## Formation energy target across crystals that contain aluminium

This search looks for a crystal among 11 crystals that contain aluminium whose formation energy comes to -0.601 eV/atom, to within 0.020 eV/atom. Each is calculated in turn with PBEsol in VASP. For each candidate, volume per atom is already known from earlier calculations:

```
candidate	volume per atom (Å³)
YAlIn2N4 (I-4m2)	12.14
Al7As2P3N2 (Cm)	17.46
Al2GaIn2Sb5 (R3m)	31.26
AlGa2InSb3P (Pm)	27.90
Y2AlRe2Sb (Amm2)	20.48
AlGa2AsP2 (Cm)	21.03
Al6Sb3As2P (Pmm2)	25.46
ZrAlInNi2 (Cmmm)	15.74
Al2Cu (antifluorite)	15.67
Al3GaIn4As4P4 (P1)	24.00
LiAl2Pt (Heusler)	13.75
```

Earlier results on crystals that contain aluminium show a trend: where volume per atom is larger, formation energy is mostly higher. Candidates are chosen with this in mind. Starting with AlGa2AsP2, the formation energy comes out as -0.420 eV/atom. Result too high. Next candidate ZrAlInNi2, volume per atom 15.74 Å³, smaller than before. Result -0.382 eV/atom. The result for ZrAlInNi2 moved away from the target, against the rule of thumb. Volume per atom is not all that counts. Result too high. Next candidate YAlIn2N4, volume per atom 12.14 Å³, smaller than before. Result -0.589 eV/atom. Match found after three runs: this is the crystal that was sought.